To answer at which strain along [100] under uniaxial stress the minimum direct gap of TiSn3O8 (Immm) reaches 1.747 eV within 0.010 eV, runs with PBE in CP2K 2026.2 are carried out. Only the settings -4.5, -3, -1.5 and 0 % were available for the runs.

At 0 %, the first run yields 1.680 eV.

Because the opening run already used the outermost setting and came out too low, the search could move in one direction only. The next run used -3 %, with the result 1.828 eV.

A straight line through the last two runs reaches the target at about -1.4 %. The nearest available setting is -1.5 %, and it gives 1.752 eV.

The tolerance is satisfied at this point, which concludes the search.